# Setting the volume per atom of CoPdO2 (R-3m) by adjusting the pressure

The question here is at which pressure the volume per atom of CoPdO2 (R-3m) reaches 10.232 Å³, to within 0.030 Å³. We answer it with PET-OMat-S calculations in UPET 0.3.1. The set of possible runs is fixed: 0, 3, 6 and 12 GPa.

The search begins with a run at 0 GPa, giving 10.508 Å³. The current value is too high. It is known that pressure lowers the volume per atom, so 6 GPa is the sensible next step. The run at 6 GPa gives 10.164 Å³. The target lies between the results at 0 GPa and 6 GPa, so the next run is at 3 GPa, in between. It gives 10.328 Å³. None of the available settings is within the tolerance. The target, 10.232 Å³, falls between the results for 3 GPa and 6 GPa, and these two are neighbours. Of the two, 6 GPa is closer, with 10.164 Å³. Drawing a straight line between the two results gives about 4.8 GPa for the target.